### Transverse speed of sound of SrSe (rock salt) as a function of pressure

This search uses PBEsol in Quantum ESPRESSO 7.5 to find out at which pressure the transverse speed of sound of SrSe (rock salt) comes to 2.561 km/s, within 0.007 km/s. For this, the options are 0, 2, 4 and 8 GPa, with nothing outside that list.

The search opens with a run at 4 GPa. The result is 2.596 km/s.

That is above the target, and a single run does not show which way to move, so a second run is made at 2 GPa. It gives 2.561 km/s.

That is within tolerance of the target, so the search stops here after two runs.